Searching crystals of 5 elements for a target band gap

Among 9 crystals of 5 elements, we searched for one with a band gap of 0.35 eV, within 0.04 eV, calculating the band gap with HSE06 in the unnamed plane-wave code for one candidate at a time.

The previously known mean atomic mass of the candidates is tabulated below.

\begin{tabular}{lrr}
\hline
candidate & structure & mean atomic mass (u) \\
\hline
CuAgHgSnSe4 & I-4 & 100.8 \\
Al2Ga2GeSb2Te & C2 & 79.6 \\
CdAgAuSiS4 & I-4 & 71.7 \\
Zn3In3AsP2Te3 & Cm & 88.4 \\
In2CuAgTe2Se2 & C2 & 101.8 \\
Al5Ga2InSb4As4 & P1 & 73.5 \\
TiZnCu2Se2S2 & Fmm2 & 57.8 \\
BaCaGaRuO6 & F-43m & 44.4 \\
AlGa2Cd3Sb3Te3 & Cm & 104.3 \\
\hline
\end{tabular}

For crystals of 5 elements, earlier results indicated that the band gap was mostly smaller when the mean atomic mass was higher. The choice of candidates followed this trend.

First, 1.34 eV was obtained for TiZnCu2Se2S2.

Since the value exceeded the target, the next candidate was chosen with a higher mean atomic mass. The calculation for CuAgHgSnSe4 (100.8 u) yielded 0.35 eV.

The result met the target of 0.35 eV within the tolerance, and this crystal was taken as the one sought.